Screening crystals that contain selenium by net spin moment per atom

The task: find one of 9 crystals that contain selenium whose net spin moment per atom is 0.184 μB, within 0.030 μB. We calculate candidates one by one with LDA in Quantum ESPRESSO 7.5. Earlier calculations give the density of states near the Fermi level of each candidate. The table lists them.

| candidate | DOS within 0.2 eV of the Fermi level (states/eV per atom) |
|---|---|
| MnHgTeSe (R-3m) | 0.544 |
| CrCuSe2 (R3m) | 0.276 |
| MnCdTeSe (R-3m) | 0.473 |
| Li2CrSe2 (P-4m2) | 0.398 |
| Cr2TeSe (P4mm) | 0.958 |
| MnFeSe2 (P-4m2) | 0.884 |
| FeHSe2 (Pnnm) | 0.557 |
| FeNiSe2 (P-4m2) | 0.971 |
| VSe2 (CdI2 type) | 0.752 |

Earlier results for crystals that contain selenium show that those with a higher density of states near the Fermi level mostly have a smaller net spin moment per atom. We use this to guide the choice.

We start with CrCuSe2. The result is 0.742 μB.

The result lies above the target. The next candidate needs a higher density of states near the Fermi level. We take VSe2 (0.752 states/eV per atom) and get 0.001 μB.

We draw a straight line through the last two points. It predicts the target near a density of states near the Fermi level of 0.634 states/eV per atom. The closest remaining candidate is FeHSe2 (0.557 states/eV per atom). Its result is 0.176 μB.

This crystal meets the target. No further calculation is needed.